Search over the biaxial strain in the (10-10) plane for a target density in Zr6MnTe2 (P-62m)

We determine the biaxial strain in the (10-10) plane at which the density of Zr6MnTe2 (P-62m) reaches 7.64 g/cm³ within 0.02 g/cm³, using PBE calculations in the unnamed code. Calculations are available only at the following settings: -3, -1.5, 0, +1.5 and +3 %.

An initial run at 0 % gives 7.39 g/cm³. It is known that stretching a crystal usually lowers its density. As the value so far is too low, the search moves to -3 %, which gives 7.63 g/cm³. This lies within the tolerance, and the search ends.